Among 9 crystals of space group P4/nmm, which reaches a density of 6.6 g/cm³ to within 0.2 g/cm³? Calculations with the unnamed plane-wave code at the PBEsol level, one crystal at a time, decide it.

The known mean atomic mass of each candidate:

<table>
<tr><th>candidate</th><th>mean atomic mass (u)</th></tr>
<tr><td>BaSrHfSnO6</td><td>62</td></tr>
<tr><td>TiRu</td><td>74</td></tr>
<tr><td>AlAg</td><td>67</td></tr>
<tr><td>MgAu</td><td>111</td></tr>
<tr><td>TiS</td><td>40</td></tr>
<tr><td>KLiSe</td><td>42</td></tr>
<tr><td>TiNi</td><td>53</td></tr>
<tr><td>Sr2FeClO3</td><td>45</td></tr>
<tr><td>ScInN2</td><td>47</td></tr>
</table>

Among crystals of space group P4/nmm, a higher mean atomic mass has mostly gone with a higher density in earlier results. The choice follows this.

The search begins with TiS, at 4.5 g/cm³. Since the value is too low, we pick AlAg with its higher mean atomic mass (67 u) and obtain 6.9 g/cm³. By a straight line through the last two results, the target lies at a mean atomic mass of about 64 u. The closest remaining crystal, BaSrHfSnO6 (62 u), gives 7.4 g/cm³. BaSrHfSnO6 took the value further from the target despite its mean atomic mass, so the rule of thumb has limits here. We continue. Since the value is too high, we pick TiNi with its lower mean atomic mass (53 u) and obtain 6.7 g/cm³. That matches 6.6 g/cm³ within tolerance, and this crystal is the one looked for, found after four runs.